# Matching a set effective electron mass within crystals of space group P-3m1

This section looks for a crystal among 10 crystals of space group P-3m1 whose effective electron mass is 0.09 mₑ, within 0.02 mₑ. Candidates are calculated one after another with PBE in FLEUR MaX-R8.1. For the crystal structures, a prior relaxation with PBEsol was used.

From earlier calculations, the candidates have the following values of the minimum direct gap.

```
candidate   minimum direct gap (eV)
GaInCu2O4                     1.053
Sr3ZrTi2O9                    2.468
LiSbTe2                       0.788
CaMg2Bi2                      0.573
Na2ScInO4                     1.317
AlGaCu2O4                     2.194
LuScAl2O6                     4.237
LuGa2InO6                     1.880
CaMg2As2                      1.673
BaNa2S2                       3.104
```

Guided by earlier results for crystals of space group P-3m1, the search assumes that a larger minimum direct gap mostly means a larger effective electron mass.

The first candidate is Sr3ZrTi2O9, and its effective electron mass comes out as 0.60 mₑ. Since the value is above the target, a candidate with a smaller minimum direct gap is chosen: CaMg2Bi2, at 0.573 eV. Its result is 0.04 mₑ. By a linear estimate from the last two results, the target corresponds to a minimum direct gap of about 0.742 eV. Among those left, LiSbTe2 is nearest with 0.788 eV. It gives 0.13 mₑ. No crystal was found. The search rule, together with the values computed so far, places the wanted minimum direct gap between 0.573 eV and 0.788 eV. None of the candidates not yet computed lies in this window. For reference, the nearest result was that of LiSbTe2: 0.13 mₑ.